We want a crystal with a minimum direct gap of 1.4 eV, within 0.1 eV, from a list of 13 crystals of space group R3m. Method: LDA, program: SIESTA, one candidate per run.

The table below gives the volume per atom of each candidate, taken from earlier calculations.

```
candidate,volume per atom (Å³)
GaInAsP,23.78
MgAlInO4,10.99
ScGaIn2N4,11.25
ZnHg2PbTe4,34.64
WS2,16.94
Na2Li2TeSe,23.78
ZnInAsTe,27.85
AlGa4P4N,17.93
AlN,10.23
AlInAs2,25.16
Al3Ga2As3P2,21.48
AlIn4As3P2,25.53
NaHS,15.48
```

Earlier results for crystals of space group R3m show that those with a larger volume per atom mostly have a smaller minimum direct gap, which helps pick the next candidate.

First candidate: AlIn4As3P2, with a minimum direct gap of 0.3 eV.

Too low, so we chose AlGa4P4N, with a smaller volume per atom of 17.93 Å³. It gives 0.2 eV.

The result for AlGa4P4N goes against the guide, so there is more at play than volume per atom. We keep going. Result below target. Next candidate ScGaIn2N4, whose volume per atom of 11.25 Å³ is smaller. It gives 1.4 eV.

That settles it: this is the crystal we were looking for.